Screening crystals that contain hafnium for a target effective hole mass

Which of 13 crystals that contain hafnium has an effective hole mass of 2.80 mₑ, within 0.08 mₑ? We calculate the effective hole mass one candidate at a time with LDA in SIESTA 5.4.2. The calculations use structures previously relaxed with PBE+D3(BJ). The minimum direct gap of each candidate is known from earlier calculations, as listed below.

| candidate | minimum direct gap (eV) |
|---|---|
| ZrHfSi2O8 (Pmm2) | 2.853 |
| HfSnSe3S (P3m1) | 0.899 |
| HfS2 (CdI2 type) | 1.620 |
| HfTi2GeO8 (Pmm2) | 2.106 |
| ZrHfSnS6 (P3m1) | 1.376 |
| ZrHfSeS3 (P3m1) | 1.031 |
| ZrHfSeS3 (Cm) | 0.508 |
| Hf2SeS3 (Cm) | 0.592 |
| ZrHfGe2O8 (Pmm2) | 0.889 |
| Hf4SeS7 (P3m1) | 0.770 |
| ZrHf4S10 (C2/m) | 0.762 |
| HfTi3N4Cl4 (Cmm2) | 0.734 |
| ZrHfI2N2 (R3m) | 1.779 |

The choice is guided by earlier results for crystals that contain hafnium: those with a larger minimum direct gap mostly have a larger effective hole mass.

We start with ZrHfSnS6, whose effective hole mass comes out as 0.65 mₑ. The result falls short of the target. Next is ZrHfSi2O8, with a larger minimum direct gap of 2.853 eV, which yields 2.80 mₑ. This crystal fulfils the requirement, and the search is complete after two runs.